# Pressure and the lattice parameter a of SrO (CsCl type)

For SrO (CsCl type), the aim is a lattice parameter a of 3.00 Å within 0.01 Å, reached by varying the pressure. The runs use PBEsol in VASP 6.6.1. Calculations are available only at the settings 0, 5, 10, 15 and 20 GPa.

At 20 GPa, the initial run gives 2.94 Å. The value obtained so far is too low. Since pressure usually shortens the lattice parameters, the next run uses 10 GPa, which gives 3.01 Å. The result therefore matches the target of 3.00 Å within the tolerance, and no further runs are needed. An interpolation between the runs gives about 11.43 GPa for a value of precisely 3.00 Å.